Choosing one of the films that contain boron by its surface energy

I tried to identify which of 9 films that contain boron has a surface energy matching 0.414 J/m² within 0.100 J/m². For this I ran PBE calculations in the unnamed plane-wave code, one candidate at a time.

For each candidate, the mean nearest-neighbour distance is known from earlier calculations, as shown in the following table.

| candidate | crystal structure | film | mean nearest-neighbour distance (Å) |
|---|---|---|---|
| AlBP2(100) | C2/m | 11.8 Å | 2.0170 |
| VFeB2(010) | Amm2 | 4.5 Å | 1.9360 |
| WB(110) | I4_1/amd | 4.4 Å | 2.0430 |
| Al2BN3(100) | Cmc2_1 | 13.4 Å | 1.6946 |
| LuRuB4(010) | Pbam | 17.1 Å | 1.9563 |
| Mn2WB4(010) | Immm | 6.2 Å | 1.9465 |
| Ni2B(100) | I4/mcm | 9.9 Å | 2.0429 |
| AlBAs2(11-20) | R3m | 16.7 Å | 2.1744 |
| Mn2AlB2(100) | Cmmm | 5.8 Å | 2.0068 |

For films that contain boron, earlier results suggest that the surface energy is mostly lower when the mean nearest-neighbour distance is larger. I used this rule to pick candidates. The search started with VFeB2(010), whose surface energy turned out to be 3.685 J/m². Since the result was above the target, I moved to a larger mean nearest-neighbour distance and tried AlBAs2(11-20) (2.1744 Å), which gave 0.440 J/m². This crystal is the one I was looking for, so the search ended there.